The question is at which biaxial strain in the (001) plane the mean nearest-neighbour distance of AlGa2Sb2As (Imm2) reaches 2.5632 Å, within 0.0010 Å. I answer it with PET-MAD-S 1.6 calculations in UPET. I can run the calculation at -3, -2, -1 and 0 % and at no other setting.

At 0 % the result is 2.5732 Å.

Status: the value is too high. From physics, stretching a crystal usually moves its atoms apart. I therefore ran -1 % next, which returned 2.5638 Å.

That is within tolerance, so I stopped there.